To find out which pressure gives Ca2AuN (Heusler) a mean nearest-neighbour distance of 2.896 Å, within 0.006 Å, we carry out a series of PBE calculations in CP2K. Calculations are available only at the following settings: 0, 2.5, 5, 7.5 and 10 GPa.

Starting at 2.5 GPa, the result is 2.909 Å.

The value so far is too high. Since pressure usually brings the atoms closer together, the next setting to try is 7.5 GPa, which gives 2.851 Å.

With the target enclosed by the results at 2.5 GPa and 7.5 GPa, we choose 5 GPa between them and obtain 2.878 Å.

No available setting reaches the target of 2.896 Å within the tolerance. The neighbouring settings 2.5 GPa and 5 GPa give results on either side of the target, but both fall outside it. The closest is 2.5 GPa, with 2.909 Å. A straight line between the two results would reach the target at about 3.5 GPa.